Choosing the biaxial strain in the (001) plane that gives Li6BrClO2 (P4/mmm) a wanted mean nearest-neighbour distance

Using PBEsol in the unnamed plane-wave code, we look for the biaxial strain in the (001) plane that brings the mean nearest-neighbour distance of Li6BrClO2 (P4/mmm) to 2.096 Å, within 0.002 Å. What we have to work with is a fixed set of settings, namely -2, -1, 0, +1 and +2 %.

The first run is at +1 %, and it comes out at 2.101 Å. The value so far is too high, and since stretching a crystal usually moves its atoms apart, the next setting to try is -1 %, which gives 2.089 Å.

A straight line through the last two runs reaches the target at about +0.2 %. The nearest setting we can use is 0 %, and it gives 2.095 Å. So we have hit the target of 2.096 Å within the tolerance, and it took three runs in total.